Ga4Te2SeS (P3m1): finding the strain along [11-20] under uniaxial stress that gives a chosen volume per atom

This search looks for the strain along [11-20] under uniaxial stress that brings the volume per atom of Ga4Te2SeS (P3m1) to 26.11 Å³, with a tolerance of 0.02 Å³, using MACE-MPA-0+D3(BJ) calculations run in MACE 0.3.16. The calculations are restricted to the following settings: -2.4, -1.6, -0.8 and 0 %.

The first run, at 0 %, gives 26.42 Å³. Because stretching a crystal usually gives it more volume, a result that is too high tells us which side of the range to try next. We therefore choose −1.6 % and obtain 26.22 Å³. From a straight line through the latest two values, the target falls at roughly −2.48 %. Running the nearest setting, −2.4 %, gives 26.11 Å³. This lies within the tolerance, which completes the search.